### Locating a wanted ionisation energy among films with (010) faces that contain oxygen

The task is to find, among 11 films with (010) faces that contain oxygen, the one with an ionisation energy of 4.92 eV within 0.20 eV. Calculations with PBEsol in VASP treat the candidates one by one.

The following table gives the mean nearest-neighbour distance of each candidate from earlier calculations.

| candidate | crystal structure | film | mean nearest-neighbour distance (Å) |
|---|---|---|---|
| Ta2O5(010) | Cmmm | 13.0 Å | 1.9298 |
| NaLiAl2O4(010) | C2/m | 5.7 Å | 1.8611 |
| KLaC2O6(010) | Cm | 7.8 Å | 1.5363 |
| K2PdO2(010) | Immm | 10.5 Å | 2.2255 |
| LiBeBO3(010) | P-1 | 11.9 Å | 1.4913 |
| Li2TaNbO6(010) | Amm2 | 6.6 Å | 1.8677 |
| Y2HfGeO7(010) | Cm | 13.9 Å | 1.9058 |
| Ti2N2O(010) | Cmc2_1 | 9.0 Å | 1.8118 |
| La2FeS2O2(010) | C2/m | 7.8 Å | 2.1944 |
| MgZnO2(010) | C2/m | 6.0 Å | 1.9947 |
| NaMoO3F(010) | P2_1/m | 7.4 Å | 1.9025 |

The search relies on a trend from earlier results for films with (010) faces that contain oxygen: where the mean nearest-neighbour distance is larger, the ionisation energy is mostly lower.

NaLiAl2O4(010) comes first and gives 5.59 eV.

Too high. A candidate with a larger mean nearest-neighbour distance follows, namely Ta2O5(010) at 1.9298 Å, and yields 5.63 eV.

Against the rule of thumb, Ta2O5(010) lands further from the target. The mean nearest-neighbour distance is not all that counts. Since the value lies above the target, the search picks La2FeS2O2(010), whose mean nearest-neighbour distance of 2.1944 Å is larger. It gives 2.84 eV.

The last two results, joined by a straight line, point to a mean nearest-neighbour distance of about 1.9971 Å. MgZnO2(010) (1.9947 Å) lies nearest and gives 4.92 eV.

The crystal therefore fits the target, which ends the search.